At which pressure does the lattice parameter c of LaSc2SbO6 (R32) reach 13.2742 Å, give or take 0.0300 Å? Calculations with r2SCAN in VASP can answer that. Results can be obtained for 0, 4, 8, 12 and 16 GPa and nothing in between.

To begin with, a run at 0 GPa gives 13.8679 Å. The value so far is too high. Since pressure usually shortens the lattice parameters, the next setting to try is 4 GPa, which gives 13.6923 Å.

On a straight line through the last two points, the target sits at about 13.5 GPa. The closest setting available is 12 GPa, with a result of 13.3910 Å. A straight line through the last two runs reaches the target at about 15.1 GPa. The nearest available setting is 16 GPa, which gives 13.2594 Å. With 13.2594 Å at 16 GPa, the target is met after four runs.